**Screening of silicon vacancies for a chosen value of the defect formation energy**

The aim is to find, among 16 silicon vacancies, one with a defect formation energy of 7.147 eV to within 0.500 eV. I compute the defect formation energy for one candidate at a time using SevenNet-0 in SevenNet 0.13.0. For each candidate, earlier calculations provide the outward shift of the neighbours, which I list below.

| candidate | crystal structure | defect | mean outward shift of neighbours (Å) |
|---|---|---|---|
| W4Si5Ge3 | Pm | Si vacancy (site 5 of 5), cell of 23 atoms | -0.011 |
| Si5SnC6 | R3 | Si vacancy (site 3 of 3), cell of 23 atoms | 0.180 |
| Si3N4 | Fd-3m | Si vacancy (4-fold site), cell of 27 atoms | 0.215 |
| YPt2Si2 | P4/nmm | Si vacancy (4-fold site), cell of 29 atoms | 0.057 |
| Si4Ge7Sn | P3m1 | Si vacancy (site 4 of 4), cell of 35 atoms | -0.249 |
| Si4GeSn3 | Cm | Si vacancy (site 2 of 3), cell of 31 atoms | -0.238 |
| VPtSi | half-Heusler | Si vacancy, cell of 23 atoms | -0.019 |
| Si2GeSn3N8 | Pm | Si vacancy (site 2 of 2), cell of 27 atoms | 0.207 |
| LaSi | Pnma | Si vacancy, cell of 31 atoms | 0.070 |
| Si3H | – | Si vacancy (site 3 of 3), sheet, cell of 31 atoms | -0.299 |
| Si3GeO8 | Cmmm | Si vacancy (site 2 of 2), cell of 23 atoms | 0.102 |
| NiSi | P2_13 | Si vacancy, cell of 31 atoms | 0.098 |
| Si3Ge2SnN8 | Pm | Si vacancy (site 1 of 3), cell of 27 atoms | 0.431 |
| NiPtSi | P3m1 | Si vacancy (next to 3 Ni and 4 Pt), cell of 23 atoms | -0.029 |
| Si2N2O | Cmc2_1 | Si vacancy, cell of 29 atoms | 0.134 |
| Co2Ni2Si7Ge | Fmm2 | Si vacancy (site 3 of 5), cell of 23 atoms | -0.016 |

For silicon vacancies, earlier results indicate that the defect formation energy is mostly higher where the outward shift of the neighbours is larger. This guides my choice.

For the first candidate, the Si vacancy in Co2Ni2Si7Ge, the calculation gives 0.924 eV. The result falls short of the target. I therefore choose the Si vacancy in Si3N4, whose outward shift of the neighbours is larger at 0.215 Å, and obtain 7.015 eV. The value agrees with 7.147 eV within the tolerance, so this crystal is the answer to the search.